The target is a maximum zone-centre phonon frequency without LO shift of 360.6 cm⁻¹ for AlAs (zinc blende), within 0.8 cm⁻¹, and the variable to adjust is the pressure. Each run was a calculation with PBEsol in Quantum ESPRESSO 7.5. The calculations were limited to the settings 0, 1, 2 and 3 GPa. Any answer therefore refers to one of these values rather than to a point in between.

At 0 GPa, the first calculation gives 349.7 cm⁻¹.

The first run used the setting at one end of the available range, and the value it gave was too low. This meant that only the settings on one side of it were left to try, so the next run used 2 GPa, which gave 360.1 cm⁻¹. This lies close enough to the target of 360.6 cm⁻¹, and the search was therefore stopped after two runs.